## Finding a crystal with a wanted electron affinity among films that contain strontium

We searched 11 films that contain strontium for an electron affinity of 0.884 eV within 0.080 eV, calculating one candidate at a time with HSE06@PBE in GPAW. All crystal structures had been relaxed with PBE before these calculations.

The band gap of each candidate is known from earlier calculations and listed below.

<table>
<tr><th>candidate</th><th>crystal structure</th><th>film</th><th>band gap (eV)</th></tr>
<tr><td>BaSr2PbO4(11-20)</td><td>–</td><td>8 Å, Pb at the surface</td><td>3.948</td></tr>
<tr><td>BaSr2MgO4(11-20)</td><td>–</td><td>8 Å, Mg at the surface</td><td>3.037</td></tr>
<tr><td>SrZnCdP2(0001)</td><td>–</td><td>15 Å, Zn at the surface</td><td>1.157</td></tr>
<tr><td>SrCaGe(001)</td><td>Pnma</td><td>9.2 Å</td><td>0.429</td></tr>
<tr><td>SrSnSe2(11-20)</td><td>R-3m</td><td>8.8 Å</td><td>2.118</td></tr>
<tr><td>BaSrO2(11-20)</td><td>R-3m</td><td>3.8 Å</td><td>3.227</td></tr>
<tr><td>SrCdPbP2(0001)</td><td>–</td><td>15 Å, Pb at the surface</td><td>0.827</td></tr>
<tr><td>SrBr2(100)</td><td>Pnma</td><td>17.3 Å</td><td>5.528</td></tr>
<tr><td>SrHfCO(11-20)</td><td>R3m</td><td>3.4 Å</td><td>1.253</td></tr>
<tr><td>SrSnO3(001)</td><td>Pnma</td><td>5.8 Å</td><td>3.503</td></tr>
<tr><td>BaSrF4(100)</td><td>Pmn2_1</td><td>8.0 Å</td><td>7.874</td></tr>
</table>

Following earlier results for films that contain strontium, in which a larger band gap mostly came with a smaller electron affinity, the choice is made accordingly. The first candidate is SrSnSe2(11-20), with an electron affinity of 2.338 eV. Above the target, hence SrBr2(100) next, whose band gap of 5.528 eV is larger. Result: 2.083 eV. Too high. Next is BaSrF4(100), with the larger band gap of 7.874 eV, giving 0.903 eV. The target, 0.884 eV, is met within tolerance, so the search ends with this crystal after three runs.